This problem asks for the share of I replaced by H that brings the lattice parameter a of NaI (rock salt) to 6.415 Å, within 0.070 Å. Each run is a PET-OMAD-S calculation in UPET. Only the settings 0, 25, 50, 75 and 100 % are available for the runs.

The initial calculation at 50 % yields 5.998 Å. The value is too low, but the direction in which to move is not yet known. A second run is therefore made at 25 %, giving 6.233 Å. The straight line through the two most recent results meets the target at roughly 6 %. At 0 %, the nearest setting available, the result is 6.409 Å. The result agrees with the target of 6.415 Å within the tolerance, so the search is complete after three runs.